To determine the pressure at which GaAlAs2 (P3m1) attains a lattice parameter a of 3.967 Å, within 0.002 Å, a series of GFN1-xTB calculations was carried out in tblite 0.8.0. Calculations are available only at 0, 0.5, 1, 1.5 and 2 GPa, so the search is confined to these settings.

The first calculation, at 0 GPa, gives 3.999 Å. It is known that pressure usually shortens the lattice parameters. As the result so far was too high, the search continued with 0.5 GPa, yielding 3.988 Å.

A linear estimate based on the two most recent runs places the target near 1.45 GPa, so the next calculation is made at 1.5 GPa, the closest available setting. It yields 3.968 Å. That result falls within the tolerance, which brought the search to an end.

The following table gathers all of the runs described above, arranged in the order in which they were made.

```
pressure (GPa)	a (Å)
0	3.999
0.5	3.988
1.5	3.968
```